Finding the biaxial strain in the (100) plane at which ZrHf3O8 (P-4m2) reaches a target volume per atom

Which biaxial strain in the (100) plane gives ZrHf3O8 (P-4m2) a volume per atom of 11.044 Å³? We accept results within 0.020 Å³. The calculations use GPAW with PBEsol. We can only run the calculation at -1.6, -0.8, 0, +0.8 and +1.6 %. No other settings are available.

The first run, at 0 %, gives 10.944 Å³.

From physics we know that stretching a crystal usually gives it more volume. The current value is too low, so we move to +0.8 %. The result is 11.056 Å³.

It is within the tolerance. So two runs were enough to reach the target.